**Going through crystals that contain zirconium to match a density**

Which of 12 crystals that contain zirconium has a density of 6.2 g/cm³, within 0.2 g/cm³? To find out, we run vdW-DF3-opt1 calculations in Quantum ESPRESSO 7.5, one candidate per run.

For every candidate, we already know the mean atomic mass, listed here:

| candidate | mean atomic mass (u) |
|---|---|
| SrZrO3 (R-3c) | 45 |
| ZrCdN2 (P3m1) | 58 |
| ZrCoGe2 (P4/nmm) | 74 |
| Zr2Nb4C3 (P-3m1) | 66 |
| ZrZnN2 (P3m1) | 46 |
| SrZrO3 (I4/mcm) | 45 |
| BaSrZr2O6 (I-42m) | 50 |
| Zr2TeSeS2 (P2/m) | 76 |
| BaZrO3 (I4/mcm) | 55 |
| Zr2TaGe6 (C222) | 89 |
| ZrTiS6 (Pm) | 41 |
| ZrS3 (P2_1/m) | 47 |

Here is what guides the choice: among crystals that contain zirconium, a higher mean atomic mass mostly goes with a higher density, going by earlier results.

Starting with ZrTiS6, we get a density of 3.6 g/cm³. Below the target. Next is Zr2Nb4C3, whose mean atomic mass is higher at 66 u, giving 7.4 g/cm³. Drawing a straight line through these two points, the target falls near a mean atomic mass of 58 u. Closest among the remaining crystals is ZrCdN2 (58 u), which gives 7.0 g/cm³. That is too high, so a crystal with a lower mean atomic mass comes next: BaSrZr2O6, with a mean atomic mass of 50 u. It gives 5.9 g/cm³. From a straight line through the last two results, we'd want a mean atomic mass around 52 u. That points to BaZrO3 (55 u), with a result of 6.2 g/cm³. Here we have it: this crystal is the one we wanted.